### Biaxial strain in the (001) plane as a handle on the band gap of ZrO2 (I4_1/amd)

For ZrO2 (I4_1/amd), the task is to tune the biaxial strain in the (001) plane until the band gap is 4.099 eV to within 0.030 eV. The calculations were done with PBEsol in Quantum ESPRESSO 7.5. The calculations can only be done at -1.5, 0, +1.5 and +3 %. Any answer has to come from that set.

At +3 %, the first calculation comes out at 3.542 eV. Since the first run used an extreme setting and its value was too low, the search can only move one way from there. The next run, with 0 %, gave 3.904 eV. A straight-line fit to the last two runs points to about −1.6 %. The nearest setting is −1.5 %, with a result of 4.103 eV. That sits within the tolerance of the target, so no further runs are needed. Total: three runs.